For Hf3GeO8 (Pmm2), we search for the pressure that brings the lattice parameter a to 3.4609 Å, accepting any result within 0.0020 Å. All runs use PET-OMAD-S+D3(BJ) in UPET 0.3.1. Runs are available at 0, 3, 6 and 12 GPa and at no other settings.

At 0 GPa, the starting point, the calculation yields 3.4741 Å. The value obtained so far is too high. Since pressure usually shortens the lattice parameters, the next run uses 6 GPa, which gives 3.4508 Å. The linear estimate from the last two runs is about 3.4 GPa. The nearest setting we can use is 3 GPa, and it gives 3.4613 Å. That is within the tolerance, and the search stops here, after three runs in total.

Each of the runs above appears in the table below, in the order it was made.

```
pressure (GPa)   a (Å)
0               3.4741
6               3.4508
3               3.4613
```